### How to search zirconium-doped crystals that contain carbon for a target change in volume per atom

Which of these 11 zirconium-doped crystals that contain carbon has a change in volume per atom of 0.20 %, to within 0.04 %? To find out, we calculate the change in volume per atom for one candidate at a time, using MACE-MPA-0 in MACE.

Earlier calculations give us the distance to the site's neighbours of every candidate. These values are collected in the following table.

| candidate | crystal structure | defect | mean distance to neighbours (Å) |
|---|---|---|---|
| Hf3C2N | I4/mmm | Zr-doped, cell of 30 atoms | 2.32 |
| HfMoC2 | P-3m1 | Zr-doped, cell of 36 atoms | 2.35 |
| TaNb3C3 | R3m | Zr-doped, cell of 28 atoms | 2.25 |
| NbWC | P4/nmm | Zr-doped, cell of 24 atoms | 2.30 |
| Hf3Al2W3C4 | P3m1 | Zr-doped, cell of 48 atoms | 2.26 |
| Ti3AlC | Pm-3m | Zr-doped, cell of 40 atoms | 2.18 |
| HfNb3C4 | R-3m | Zr-doped, cell of 32 atoms | 2.31 |
| TaNbCN | R3m | Zr-doped, cell of 28 atoms | 2.29 |
| HfNbCN | R3m | Zr-doped, cell of 28 atoms | 2.29 |
| Hf2TiCN2 | P-3m1 | Zr-doped, cell of 24 atoms | 2.30 |
| TiC | rock salt | Zr-doped, cell of 32 atoms | 2.24 |

Among zirconium-doped crystals that contain carbon, a larger distance to the site's neighbours mostly goes together with a smaller change in volume per atom, as earlier results show. This gives us a useful hint for choosing the next candidate. We start with Zr-doped NbWC, whose change in volume per atom comes out as 1.13 %. Since the value exceeds the target, the next candidate should have a larger distance to the site's neighbours. The calculation for Zr-doped HfMoC2, whose distance to the site's neighbours is 2.35 Å, gives 0.19 %. This matches the target of 0.20 %, so this crystal is the one we were looking for. The search took two runs.